Our aim was to identify, among 12 crystals of space group Im-3m that contain germanium, a crystal with a Young's modulus of 103.4 GPa to within 7.0 GPa. Each candidate's Young's modulus was calculated in turn with PET-OMat-S in UPET.

Earlier calculations have already given the formation energy for every candidate, and these values are collected in the following table.

| candidate | formation energy (eV/atom) |
|---|---|
| Co4SiGe3 | -0.095 |
| Ti4Pd7Ge6 | -0.524 |
| Hf4Ni7Ge6 | -0.577 |
| AlNi4Ge3 | -0.205 |
| Co4Si3Ge | -0.287 |
| InNi4Ge3 | -0.037 |
| Al3Ni4Ge | -0.514 |
| Hf4Pt7Ge6 | -0.643 |
| Zr4Ni7Ge6 | -0.626 |
| Ti4Ni7Ge6 | -0.512 |
| Ti4Ir7Ge6 | -0.584 |
| Zr4Ir7Ge6 | -0.757 |

Among crystals of space group Im-3m that contain germanium, a higher formation energy has generally gone together with a lower Young's modulus in earlier results, so the search was steered accordingly.

We began with Hf4Ni7Ge6 and obtained a Young's modulus of 146.8 GPa. That was higher than wanted, so the search continued with Ti4Ni7Ge6, which has a higher formation energy at -0.512 eV/atom. Its result was 154.8 GPa. The value for Ti4Ni7Ge6 went the wrong way, contrary to the rule we had assumed, so other influences besides the formation energy must play a part. We kept searching. Since the value lay above the target, the next candidate was Co4Si3Ge, which has a higher formation energy of -0.287 eV/atom, and its calculation returned 99.5 GPa. The search therefore stopped with this crystal as the one being looked for.